Using PBE in GPAW, we look for the biaxial strain in the (100) plane at which TiAl (P4/mmm) has a Fermi velocity of 3.73 ×10⁵ m/s, give or take 0.01 ×10⁵ m/s. Only the settings -2.4, -1.2, 0, +1.2 and +2.4 % can be used for runs.

The first run, at -2.4 %, gives 3.78 ×10⁵ m/s. With the first result too high and the first setting already at the edge of the range, there is only one direction left to search. Running 0 % next gives 3.70 ×10⁵ m/s. A linear estimate based on the last two runs points to about -0.9 %. At -1.2 %, the closest setting available, we obtain 3.73 ×10⁵ m/s. Since this is close enough to 3.73 ×10⁵ m/s, within the tolerance, no further runs are needed. The search took three runs in total.